**Finding the pressure at which Ge11Sn5 (P3m1) reaches a target volume per atom**

The goal is a volume per atom of 26.0 Å³ for Ge11Sn5 (P3m1), within 0.1 Å³, by adjusting the pressure. The runs below were done with PBEsol in GPAW. Of all the settings one might want, only 0, 1, 2 and 3 GPa can actually be computed.

I started at 0 GPa, which gives 26.4 Å³. The value so far is too high. Since pressure lowers the volume per atom, the next setting to try is 2 GPa, which gives 25.6 Å³. The linear estimate from the last two runs is about 1.0 GPa. The nearest setting I can use is 1 GPa, and it gives 26.0 Å³. At 1 GPa the result, 26.0 Å³, is close enough to 26.0 Å³, so the search ends after three runs.